### Solving for thickness of a film with (11-20) faces: the band gap of MgCd3Te2S2 (R3m)

The task: find the thickness of a film with (11-20) faces at which MgCd3Te2S2 (R3m) has a band gap of 1.72 eV, to within 0.05 eV. We compute with PBEsol in VASP. Only 4.3, 6.5, 8.7 and 10.8 Å are available as settings for the runs.

We begin with 4.3 Å. The result is 2.24 eV.

The run at the extreme setting returns a value above the target. This leaves settings on one side only, and the next candidate there is 8.7 Å. It yields 1.55 eV.

The target lies between the results at 4.3 Å and 8.7 Å, so we run at 6.5 Å, between them. It gives 1.70 eV.

This matches the target 1.72 eV within the tolerance, so no further run is needed. The search uses three runs.